For MgPbSeS (P-6m2), the thickness of a film with (11-20) faces giving a mean nearest-neighbour distance of 2.662 Å within 0.002 Å is sought through r2SCAN calculations in VASP. We considered exclusively the values 3.9, 5.9, 7.9 and 9.9 Å.

We start at 5.9 Å and obtain 2.630 Å.

This is too low, and one run does not indicate the direction, so a second run at 3.9 Å follows. It gives 2.619 Å.

Since the previous step moved away from the target, the search turns to 7.9 Å, yielding 2.642 Å.

Moving further in the same direction, we run at 9.9 Å and obtain 2.661 Å.

Agreement with the target of 2.662 Å is within the tolerance, which concludes the search after four runs.

Below, the runs appear in the order in which they were made.

```
thickness (Å)  mean nearest-neighbour distance (Å)
5.9                                          2.630
3.9                                          2.619
7.9                                          2.642
9.9                                          2.661
```